## Adjusting the biaxial strain in the (11-20) plane to set the volume per atom of MgZn4CdS6 (R3m)

At which biaxial strain in the (11-20) plane does the volume per atom of MgZn4CdS6 (R3m) reach 19.91 Å³, within 0.02 Å³? Calculations with LDA in VASP answer this. Calculations are available only at the following settings: -1, -0.5, 0, +0.5 and +1 %.

Starting at 0 %, we find 20.02 Å³.

The value so far is too high. Since stretching a crystal usually gives it more volume, the next setting lies on the side that corrects this, and it is −1 %. It gives 19.82 Å³.

A straight line through the last two runs reaches the target at about −0.55 %. The nearest setting available is −0.5 %, which gives 19.92 Å³.

This lies within the tolerance of the target, so the search ends after three runs.

For reference, the runs are gathered below in the sequence in which they were performed.

```
strain (%)	volume per atom (Å³)
0	20.02
-1	19.82
-0.5	19.92
```